Among 11 films that contain arsenic, which one reaches an electron affinity of 4.27 eV within 0.03 eV? PBEsol calculations in Quantum ESPRESSO 7.5 test one candidate at a time. Earlier calculations give the band gap of each candidate:

```
candidate           crystal structure    film  band gap (eV)
GaIn2As3(010)                    Imm2  12.6 Å            0.5
Ga2AsP(100)                     P-4m2   9.8 Å            0.7
Al3In2As3P2(11-20)                R3m   4.1 Å            1.8
GaIn4SbAs4(11-20)                 R3m   4.3 Å            1.4
In4AsP2N(11-20)                   R3m   8.1 Å            0.8
Al2In2AsN3(010)                    Cm   7.0 Å            0.9
AlGa3SbAs3(010)                    Cm   8.2 Å            0.8
AlGa2As2P(11-20)                 P3m1   7.9 Å            1.0
In5As2P3(11-20)                   R3m   8.4 Å            1.1
Ga3AsN2(100)                     Imm2   5.1 Å            1.0
BaSrZnAs2(11-20)                 P3m1   8.7 Å            0.9
```

Earlier results for films that contain arsenic show that those with a larger band gap mostly have a smaller electron affinity. This guides the choice among the candidates.

The calculation for BaSrZnAs2(11-20) comes first and yields 2.86 eV. To raise the result, a crystal with a smaller band gap is taken: GaIn2As3(010) (0.5 eV). Its result is 4.28 eV. Its result meets the target of 4.27 eV within the tolerance, and the search among the crystals ends.